Calculations with r2SCAN+D3(BJ) in the unnamed code search 14 crystals that contain hafnium for a Young's modulus of 73.4 GPa, within 9.0 GPa, one candidate at a time.

Earlier calculations supply the mean nearest-neighbour distance for all candidates, and the table below lists them.

```
candidate           mean nearest-neighbour distance (Å)
ZrHfTiGeO8 (P2)                                  1.9220
HfMoS4 (P-6m2)                                   2.4771
ZrHf2PtS8 (P-1)                                  2.4728
ZrHf2TeSeS4 (Cm)                                 2.5888
ZrHf2Se5S (Cm)                                   2.6267
Hf3Se5S (Cm)                                     2.6199
HfGeO4 (Cmmm)                                    1.9271
HfPtS4 (C2/m)                                    2.4380
ZrHf2Te2S4 (C2/m)                                2.6109
BaSrHfTiO6 (Pmm2)                                2.1141
Mg2HfSiO6 (R3)                                   1.8709
CaHfBr6 (Pmma)                                   2.8066
ZrHf2Se2S4 (C2/m)                                2.5676
ThCa2HfBr12 (Pmm2)                               2.8786
```

For crystals that contain hafnium, earlier results link a larger mean nearest-neighbour distance to a lower Young's modulus in most cases, and the search relies on this link.

First in line is BaSrHfTiO6, with a calculated Young's modulus of 248.6 GPa. That is too high, so the next candidate has a larger mean nearest-neighbour distance: ZrHf2Se5S, at 2.6267 Å. It gives 59.4 GPa. The linear estimate from the two latest results points to a mean nearest-neighbour distance near 2.5888 Å. The closest remaining candidate is ZrHf2TeSeS4, at 2.5888 Å, which yields 53.2 GPa. The result for ZrHf2TeSeS4 moves away from the target, against the rule of thumb, so the mean nearest-neighbour distance is not all that matters. The search goes on. Since the value is too low, the search moves to HfMoS4, whose mean nearest-neighbour distance is smaller at 2.4771 Å. Its result is 68.5 GPa. With this result, the search has found the crystal it looks for.